Which of 11 crystals that contain lanthanum has a net spin moment per atom of 0.891 μB, within 0.030 μB? We calculate the net spin moment per atom with LAK in VASP 6.6.1, one candidate at a time. The structures used here were relaxed beforehand with PBEsol, another method. From earlier calculations, we already know the density of states near the Fermi level of each candidate. They are listed here.

| candidate | DOS within 0.2 eV of the Fermi level (states/eV per atom) |
|---|---|
| CaLa2CrO6 (R-3) | 0.513 |
| La2AlRuO6 (Fm-3m) | 0.309 |
| La2MoN2O2 (P-6m2) | 0.120 |
| LaMg2Mn (P4/mmm) | 0.851 |
| La2HfMnO6 (P4/mmm) | 0.282 |
| LaCo5 (P6/mmm) | 1.151 |
| LaMnCoSi2 (I-4m2) | 0.538 |
| SrLaTiFeO6 (F-43m) | 0.544 |
| LaScNiO4 (I4mm) | 0.103 |
| LaCrAsO (P4/nmm) | 0.249 |
| La2AlFeO6 (P4/mmm) | 0.229 |

Among crystals that contain lanthanum, earlier results show that the net spin moment per atom is mostly larger when the density of states near the Fermi level is higher. This guides our choice of candidate.

Starting with La2AlRuO6, we get a net spin moment per atom of 0.100 μB.

Too low. The next candidate should have a higher density of states near the Fermi level, so we take LaMg2Mn, at 0.851 states/eV per atom, and get 1.043 μB.

To bring the value down toward the target, we try SrLaTiFeO6, with a lower density of states near the Fermi level of 0.544 states/eV per atom. The result is 0.234 μB.

The search is now finished, and it has not found the crystal we were after. From the rule behind the search and the values computed so far, the density of states near the Fermi level should fall between 0.544 states/eV per atom and 0.851 states/eV per atom. Checking the remaining candidates shows that none of them is in this range. The nearest result came from LaMg2Mn, at 1.043 μB.